Matching a target formation energy within a set of crystals of space group C2/m

In this protocol the formation energy of 13 crystals of space group C2/m is calculated one crystal after the other with MACE-MPA-0 in MACE until one of them reaches -2.5566 eV/atom within 0.1000 eV/atom.

For each candidate, the mean nearest-neighbour distance is already known from previous calculations, as the table shows.

<table>
<tr><th>candidate</th><th>mean nearest-neighbour distance (Å)</th></tr>
<tr><td>Sr2HfRuO6</td><td>2.132</td></tr>
<tr><td>In3Au5Se4</td><td>2.613</td></tr>
<tr><td>Lu2ScAlO6</td><td>1.990</td></tr>
<tr><td>Nb2W3Mo2</td><td>2.761</td></tr>
<tr><td>Mn3Ni8Pt</td><td>2.530</td></tr>
<tr><td>Zr2NbN3</td><td>2.261</td></tr>
<tr><td>Sn4Te2SeS</td><td>3.028</td></tr>
<tr><td>YSc2GaN4</td><td>2.172</td></tr>
<tr><td>Zr3Hf2N5</td><td>2.260</td></tr>
<tr><td>YSc3Al2N6</td><td>2.116</td></tr>
<tr><td>Nb2Mo3</td><td>2.758</td></tr>
<tr><td>Mg6ZnGeSe8</td><td>2.745</td></tr>
<tr><td>MnCrB8</td><td>1.795</td></tr>
</table>

Earlier results for crystals of space group C2/m show that those with a larger mean nearest-neighbour distance mostly also have a higher formation energy, and this guides the choice of the next candidate.

The search starts with Sn4Te2SeS, whose formation energy is calculated to be -0.3574 eV/atom. The result is above the target, so we continue with Zr2NbN3, a candidate with a smaller mean nearest-neighbour distance (2.261 Å), and obtain -1.4804 eV/atom. Because the last result is too high, we move to Lu2ScAlO6, whose mean nearest-neighbour distance of 1.990 Å is smaller. The calculation yields -3.5465 eV/atom. The straight line through the last two results hits the target near 2.120 Å in mean nearest-neighbour distance. Of the crystals left, YSc3Al2N6 is nearest, with 2.116 Å. It comes out at -1.5199 eV/atom. The search ends here without a match. Judging from the results so far and the rule that guided the selection, the sought crystal should have a mean nearest-neighbour distance between 1.990 Å and 2.116 Å, yet none of the untried candidates falls within that interval. The closest result was that of Lu2ScAlO6, with -3.5465 eV/atom.